Matching a wanted phonon-limited resistivity at 300 K among crystals that contain tantalum

We have 10 crystals that contain tantalum and want one with a phonon-limited resistivity at 300 K of 14.76 μΩ cm, give or take 0.20 μΩ cm. Each candidate gets its own PBEsol calculation in the unnamed plane-wave code. From earlier calculations, the Fermi velocity of each candidate is known. The values are as follows.

| candidate | structure | mean Fermi velocity (×10⁵ m/s) |
|---|---|---|
| TaIr | P4/mmm | 6.476 |
| TaPt | P4/nmm | 5.170 |
| TaPt | P4/mmm | 6.312 |
| Ta3Ru | Fm-3m | 5.268 |
| TaPd | P4/nmm | 4.504 |
| Ta3Nb | Fm-3m | 5.658 |
| Ta3Mo | Fm-3m | 6.200 |
| TaAu | P4/mmm | 6.164 |
| TaRh | P4/mmm | 6.268 |
| TaPd2 | Immm | 5.261 |

Earlier data on crystals that contain tantalum suggest that the Fermi velocity and the phonon-limited resistivity at 300 K move apart: a higher Fermi velocity mostly comes with a lower phonon-limited resistivity at 300 K. The choice of candidates follows this.

We begin with Ta3Ru, which gives 8.57 μΩ cm. The result falls short. The next candidate, TaPd, has a lower Fermi velocity of 4.504 ×10⁵ m/s and yields 15.71 μΩ cm. To bring the value down, we try TaPt (P4/nmm), with a Fermi velocity of 5.170 ×10⁵ m/s, which is higher. It returns 15.43 μΩ cm. That is too high, so we pick a crystal with a higher Fermi velocity: TaPd2, with 5.261 ×10⁵ m/s. It gives 14.25 μΩ cm. The search rule and the data collected over four runs agree on where to look: a Fermi velocity between 5.170 ×10⁵ m/s and 5.261 ×10⁵ m/s. The list of untried candidates, however, holds nothing in that interval, and the search ends there. Of all the crystals tested, TaPd2 comes closest, with 14.25 μΩ cm.